Take SiC (rock salt). We change its share of Si replaced by Al until the lattice parameter a is 4.0470 Å, within 0.0008 Å. The calculations are r2SCAN, done in GPAW 26.7.0. There are runs at 0, 3.7, 6.25 and 12.5 %. Those are the only settings we can use.

Start with 0 %. The value comes out at 4.0387 Å. At the extreme setting used first, the computed value is too low. The remaining settings lie on a single side, and 3.7 % is taken next. It gives 4.0412 Å.

Draw a straight line through the last two runs. It hits the target at about 12.3 %. The nearest setting we can use is 12.5 %, and it gives 4.0554 Å. Use the last two points for a linear estimate. That gives about 7.3 %. The available setting nearest to it is 6.25 %, with 4.0469 Å. This meets the target 4.0470 Å within the tolerance. No more runs are needed.